## A crystal of the required density of states near the Fermi level among crystals that contain ruthenium

The exercise asked which of 15 crystals that contain ruthenium had a density of states near the Fermi level of 0.39 states/eV per atom, within 0.04 states/eV per atom. The density of states near the Fermi level was calculated with LDA in SIESTA 5.4.2, one candidate at a time. All crystal structures had been relaxed beforehand with PBE.

Before any runs were made, the mean atomic mass of every candidate was available, and the table listed it.

```
candidate    structure  mean atomic mass (u)
NiPdRu2Si2       P-6m2                  70.6
Pt2Ru3           P-3m1                 138.7
Rh4Ru3            C2/m                 102.1
Ba2Ru2N3F3        Fmm2                  57.6
NiRu3           Cmc2_1                  90.5
Ni2PdRuGe4          Pm                  76.9
Fe2Ni3Pd2Ru       Pmm2                  75.2
BaRu2PbO6         Imm2                  64.3
CoNiRuSi6         Imm2                  43.0
CoIrRu2         I4/mmm                 113.3
RhRu3             R-3m                 101.5
Sr2RuSnO6         C2/m                  49.1
RuMo4           I4/mmm                  97.0
Al2CuRu3         P-3m1                  70.1
Sr2ZrRuO6         I4/m                  46.4
```

Earlier data on crystals that contain ruthenium showed a higher mean atomic mass mostly paired with a higher density of states near the Fermi level. The next candidate was chosen with this in mind.

1. The first candidate was BaRu2PbO6, whose density of states near the Fermi level came out as 0.68 states/eV per atom.
2. Since the last result was too high, a candidate with a lower mean atomic mass was taken. For CoNiRuSi6 (43.0 u), 0.39 states/eV per atom was obtained.

The search was finished after two runs: the value for CoNiRuSi6 came to 0.39 states/eV per atom.